I looked for the pressure at which the volume per atom of CaS (rock salt) reaches 22.959 Å³, within 0.030 Å³, by calculating it with PBE in VASP 6.6.1. Only 0, 0.5, 1 and 1.5 GPa can be used as settings.

Starting at 0 GPa, I obtain 23.351 Å³. I found the value to be too high. As pressure lowers the volume per atom, the next setting to try was 0.5 GPa, and it gave 23.151 Å³.

A straight line through the last two runs reaches the target at about 0.98 GPa. The nearest available setting is 1 GPa, which gives 22.959 Å³. This falls within the tolerance, which ends the search after three runs.